This section identifies which of 13 crystals that contain aluminium has a volume per atom of 13.1 Å³, within 0.5 Å³. The volume per atom is calculated for one candidate at a time with PBE+D3 in CP2K. The candidates and their previously known mean atomic mass are as follows.

| candidate | structure | mean atomic mass (u) |
|---|---|---|
| Al2SeS | P-6m2 | 41.2 |
| Al5GaAsPN4 | P3 | 30.5 |
| Al3SbAsP | P3m1 | 51.4 |
| AlBSbP | Pmm2 | 47.6 |
| GaAlSb2 | P4/mmm | 85.1 |
| AlBSb2 | P3m1 | 70.3 |
| AlGa3AsP3 | Cm | 50.5 |
| AlGaIn2P4 | Pmm2 | 56.3 |
| LiAlBr4 | P-4m2 | 58.9 |
| K2NaAlAs2 | Ibam | 46.3 |
| AlB5N6 | P-62m | 13.8 |
| Al2TeSe2 | R-3m | 67.9 |
| Al4SbAsP2 | Pmm2 | 45.8 |

Earlier calculations on crystals that contain aluminium indicate that mean atomic mass and volume per atom mostly rise together: a higher mean atomic mass usually accompanies a larger volume per atom. The candidates are chosen accordingly. Al3SbAsP is taken first and gives 24.3 Å³. A result above the target calls for a crystal with a lower mean atomic mass. The next candidate, AlB5N6 (13.8 u), gives 9.9 Å³. Joining the two latest results by a straight line gives a mean atomic mass of roughly 22.2 u for the target. Among those left, Al5GaAsPN4 (30.5 u) is nearest, and its result is 13.9 Å³. The search ended without a match. The results so far and the rule that guided the search place the wanted crystal at a mean atomic mass between 13.8 u and 30.5 u, but none of the untried candidates lies in that range. The closest result was that of Al5GaAsPN4, at 13.9 Å³.